# Screening crystals that contain magnesium by longitudinal speed of sound

This search goes through 10 crystals that contain magnesium looking for a longitudinal speed of sound of 4.30 km/s within 0.10 km/s. The longitudinal speed of sound of each candidate comes from a separate AM05 calculation in SIESTA. Here is the mean nearest-neighbour distance for each candidate, as found in earlier calculations.

```
candidate             mean nearest-neighbour distance (Å)
RbMg4As2P (P4/mmm)                                   2.79
SrMg (CsCl type)                                     3.58
MgZnSe2 (P6_3mc)                                     2.51
MgCd2Se3 (P6_3mc)                                    2.63
Mg2Sn (antifluorite)                                 2.93
MgZnIn4O8 (F-43m)                                    2.09
Mg2Zn3Se5 (R3m)                                      2.50
Mg2TiSiO6 (Cm)                                       1.78
MgCd2Te3 (P6_3mc)                                    2.83
Mg2GaAgTe4 (I-42m)                                   2.70
```

The search draws on a trend seen in earlier results for crystals that contain magnesium: a larger mean nearest-neighbour distance mostly comes with a lower longitudinal speed of sound.

We start with MgCd2Te3, which gives 3.21 km/s. Since we fell short, the next choice is Mg2Zn3Se5, with a smaller mean nearest-neighbour distance of 2.50 Å. Its result is 4.32 km/s. This crystal meets the target within the tolerance. The search took two runs in total.